The aim here is to find the biaxial strain in the (11-20) plane for which Cd2SeS (P3m1) has a minimum direct gap of 1.441 eV, to within 0.010 eV. Calculations were carried out with GPAW at the HSE06@PBE level. The crystal structures had previously been relaxed with PBEsol. Runs are available at 0, +0.75, +1.5 and +2.25 % and at no other settings.

Starting at 0 %, we obtain 1.587 eV. Since the first run was made at an extreme setting and the value obtained was too high, the remaining settings all lie on one side. Of these, +1.5 % is the next, and it gives 1.435 eV. The search therefore ends at +1.5 %, with 1.435 eV, after two runs. Interpolation between the calculated points suggests that exactly 1.441 eV corresponds to approximately +1.441 %.